Calculations with r2SCAN+rVV10 in VASP 6.6.1 were used to find the number of layers at which the minimum direct gap of Tl2O (R-3m) is 1.20 eV, within 0.01 eV. Before these calculations, all crystal structures were relaxed with r2SCAN+D3(BJ). The setting can only take the values 1, 2, 3 and 4 layers.

The initial calculation at 3 layers gives 1.04 eV.

Below the target, and one run cannot tell which way to move. At 1 layer: 1.20 eV.

That is within the tolerance of the target, so the search stops here after two runs.